Among 9 films with (010) faces, a crystal is sought whose ionisation energy equals 5.5 eV, within 0.1 eV. Each candidate is calculated in turn with HSE06@PBE in GPAW 26.7.0. Structural relaxation preceded the calculations and was carried out with r2SCAN.

The following table lists the band gap of each candidate, known from earlier calculations.

```json
[
  {"candidate": "ZnWO4(010)", "crystal structure": "P2/c", "film": "11.4 Å", "band gap (eV)": 4.93},
  {"candidate": "BaSe2(010)", "crystal structure": "C2/c", "film": "4.8 Å", "band gap (eV)": 2.22},
  {"candidate": "Tl3AsSe2S(010)", "crystal structure": "Cm", "film": "4.8 Å", "band gap (eV)": 2.62},
  {"candidate": "BaCSNCl(010)", "crystal structure": "P2_1/m", "film": "7.0 Å", "band gap (eV)": 4.93},
  {"candidate": "AlB2N3(010)", "crystal structure": "Cc", "film": "8.0 Å", "band gap (eV)": 3.75},
  {"candidate": "PbSnS2(010)", "crystal structure": "Amm2", "film": "6.2 Å", "band gap (eV)": 1.35},
  {"candidate": "HfO2(010)", "crystal structure": "P2_1/c", "film": "7.7 Å", "band gap (eV)": 3.41},
  {"candidate": "ZrHfO4(010)", "crystal structure": "Pc", "film": "10.5 Å", "band gap (eV)": 5.87},
  {"candidate": "GaAlSb2(010)", "crystal structure": "Pmc2_1", "film": "7.5 Å", "band gap (eV)": 1.32}
]
```

Among films with (010) faces, a larger band gap has mostly gone with a higher ionisation energy in earlier results. The choice of candidate follows this.

The search starts with ZnWO4(010), whose ionisation energy is found to be 8.5 eV.

The value is above the target. Moving to a smaller band gap, the search turns to GaAlSb2(010) (1.32 eV), which gives 5.0 eV.

From a straight line through the two latest points, a band gap of about 1.84 eV is expected to meet the target. Next comes BaSe2(010), whose band gap of 2.22 eV is the closest available, with a result of 5.8 eV.

A linear estimate puts the target at a band gap of about 1.88 eV. Of the remaining crystals, PbSnS2(010) is nearest, at 1.35 eV, and it yields 5.1 eV.

The search ended without a match. Based on the results gathered and the rule that guided the search, the wanted crystal was expected to have a band gap between 1.35 eV and 2.22 eV, yet none of the untried candidates fell within that range. The closest result was that of BaSe2(010), at 5.8 eV.